### A search among films that contain caesium for a chosen ionisation energy

The search covered 12 films that contain caesium, and the aim was an ionisation energy of 5.105 eV, within 0.100 eV. The ionisation energy was obtained for each candidate in turn with PBEsol in VASP. The table below lists the band gap of the candidates, taken from earlier calculations.

```json
[
  {"candidate": "Cs2TeCl6(111)", "crystal structure": "Fm-3m", "film": "12.1 Å", "band gap (eV)": 2.661},
  {"candidate": "Cs2NaBr3(11-20)", "crystal structure": "P-3m1", "film": "4.7 Å", "band gap (eV)": 4.128},
  {"candidate": "Cs2RbI3(110)", "crystal structure": "I4/mmm", "film": "15.1 Å", "band gap (eV)": 3.879},
  {"candidate": "CsI(110)", "crystal structure": "rock salt", "film": "13.5 Å", "band gap (eV)": 3.488},
  {"candidate": "Cs2HF(11-20)", "crystal structure": "R-3m", "film": "6.5 Å", "band gap (eV)": 2.403},
  {"candidate": "Cs2PtC2(11-20)", "crystal structure": "P-3m1", "film": "5.6 Å", "band gap (eV)": 0.717},
  {"candidate": "Cs2BrClO6(010)", "crystal structure": "Cm", "film": "12.8 Å", "band gap (eV)": 4.182},
  {"candidate": "Cs2S3(100)", "crystal structure": "Cmc2_1", "film": "11.4 Å", "band gap (eV)": 1.485},
  {"candidate": "CsRbSe(100)", "crystal structure": "P4/nmm", "film": "5.7 Å", "band gap (eV)": 1.627},
  {"candidate": "Cs2NaScI6(110)", "crystal structure": "Fm-3m", "film": "8.4 Å", "band gap (eV)": 2.465},
  {"candidate": "CsClO3(11-20)", "crystal structure": "R3m", "film": "12.7 Å", "band gap (eV)": 5.238},
  {"candidate": "CsBiBrF5(11-20)", "crystal structure": "–", "film": "8 Å, Br at the surface", "band gap (eV)": 1.890}
]
```

Earlier results for films that contain caesium had shown that those with a larger band gap mostly had a higher ionisation energy, and this guided the choice.

1. Starting with Cs2PtC2(11-20), the calculation gave 1.309 eV.
2. Since the result was too low, the search moved to CsI(110), a crystal with a larger band gap of 3.488 eV. Its value was 5.138 eV.

This result met the target of 5.105 eV within the tolerance, so the crystal sought had been identified after two runs.